The biaxial strain in the (010) plane is varied until the volume per atom of Hf2Ti5IrSi8 (Pm) lies within 0.03 Å³ of 15.73 Å³. The volume per atom is obtained with PET-OMat-S in UPET. Only the settings 0, +1.2, +2.4 and +3.6 % are available for calculation.

Starting at 0 %, the result is 15.33 Å³.
The last result was too low. The relevant physical fact is that stretching a crystal usually gives it more volume. Accordingly, +1.2 % was chosen next. This run gave 15.54 Å³.
A linear estimate gives about +2.3 %. The nearest setting that can be used is +2.4 %. It gives 15.74 Å³.
The target is met within the tolerance. The search ends with this run.